**The strain along [110] under uniaxial stress required for a target density in VAl3 (I4/mmm)**

A series of r2SCAN calculations with VASP was used to identify the strain along [110] under uniaxial stress at which the density of VAl3 (I4/mmm) comes to 3.709 g/cm³, within 0.006 g/cm³. Calculations are available only at the following settings: 0, +1.5, +3 and +4.5 %.

An initial calculation at +1.5 % yields 3.755 g/cm³. It is known that stretching a crystal usually lowers its density. As the value so far was too high, the search moved to +4.5 %, where the result was 3.671 g/cm³. A linear estimate from the last two results places the target near +3.1 %. At the closest available setting, +3 %, we obtain 3.712 g/cm³. This agrees with the target of 3.709 g/cm³ within the tolerance, and the search ends after three runs.